SiO2 (C222_1): locating the biaxial strain in the (100) plane that yields a chosen band gap

Using r2SCAN in VASP, runs on SiO2 (C222_1) are made at several values of biaxial strain in the (100) plane until the band gap comes to 6.442 eV, within 0.007 eV. No settings other than -4.5, -3, -1.5 and 0 % could be computed in this series.

A first calculation was made at 0 %. It gave 6.321 eV. Since the first run already sat at the end of the range and fell short of the target, the only settings left to test are on the opposite side. Setting -1.5 % was taken next and gave 6.395 eV. A linear estimate from the last two results places the target near -2.5 %. The run at -3 %, the closest setting available, gave 6.446 eV. The result agrees with the target of 6.442 eV within the tolerance, so no further runs are needed. The search took three runs.